### Which of the crystals that contain titanium has the wanted net spin moment per atom

The task is to find which of 10 crystals that contain titanium has a net spin moment per atom of 0.100 μB, within 0.020 μB. We calculate the net spin moment per atom for one candidate at a time with r2SCAN in the unnamed plane-wave code. Structure relaxation was done beforehand, using PBEsol. Here are the densities of states at the Fermi level of the candidates, all from earlier calculations.

<table>
<tr><th>candidate</th><th>structure</th><th>DOS at the Fermi level (states/eV per atom)</th></tr>
<tr><td>Pr2TiCdO6</td><td>Fm-3m</td><td>2.49</td></tr>
<tr><td>Lu2TiCoO6</td><td>Fm-3m</td><td>0.22</td></tr>
<tr><td>Pr2TiCoO6</td><td>Fm-3m</td><td>1.80</td></tr>
<tr><td>Pr2TiZnO6</td><td>Fm-3m</td><td>2.15</td></tr>
<tr><td>Pr2TiMnO6</td><td>Fm-3m</td><td>1.92</td></tr>
<tr><td>Gd2TiCoO6</td><td>Fm-3m</td><td>0.48</td></tr>
<tr><td>Y2TiCoO6</td><td>Fm-3m</td><td>0.23</td></tr>
<tr><td>Ca2TiCrO6</td><td>P4/mmm</td><td>0.33</td></tr>
<tr><td>Pr2TiNiO6</td><td>Fm-3m</td><td>2.04</td></tr>
<tr><td>TiV3O6</td><td>R3</td><td>0.66</td></tr>
</table>

For crystals that contain titanium, earlier results suggest that the density of states at the Fermi level and the net spin moment per atom rise together: a higher density of states at the Fermi level mostly means a larger net spin moment per atom. The choice of candidate follows this rule.

1. We start with Pr2TiCdO6, which gives 0.405 μB.
2. That is too high, so we move to a crystal with a lower density of states at the Fermi level: Pr2TiCoO6, at 1.80 states/eV per atom. It gives 0.500 μB.
3. The result for Pr2TiCoO6 breaks the rule of thumb, a reminder that the density of states at the Fermi level is not the only factor. The search continues. We are above the target. The next crystal, TiV3O6, has a lower density of states at the Fermi level (0.66 states/eV per atom) and gives 0.151 μB.
4. From a straight line through the last two results, the target should sit at a density of states at the Fermi level of about 0.49 states/eV per atom. Gd2TiCoO6, with 0.48 states/eV per atom, is the nearest remaining candidate and gives 1.469 μB.
5. The result for Gd2TiCoO6 breaks the rule of thumb, a reminder that the density of states at the Fermi level is not the only factor. The search continues. To bring the result down, we choose Y2TiCoO6, whose density of states at the Fermi level of 0.23 states/eV per atom is lower. Its result is 0.090 μB.

That matches the target within the tolerance, and the search ends with this crystal.